The biaxial strain in the (0001) plane at which GaInSbP (R3m) reaches a target density

The question here is which biaxial strain in the (0001) plane sets the density of GaInSbP (R3m) to 5.047 g/cm³, within 0.010 g/cm³, and we answer it with MACE-MPA-0 calculations in MACE 0.3.16. Only the settings -1.5, -0.75, 0, +0.75 and +1.5 % are open to calculation.

The first run, at 0 %, gives 5.001 g/cm³. The current result is too low. It is known that stretching a crystal usually lowers its density. The search accordingly steps to −0.75 %, where the value becomes 5.054 g/cm³. This lies within the tolerance of the target, so the search ends. Between the runs, the value of exactly 5.047 g/cm³ corresponds to about −0.651 %.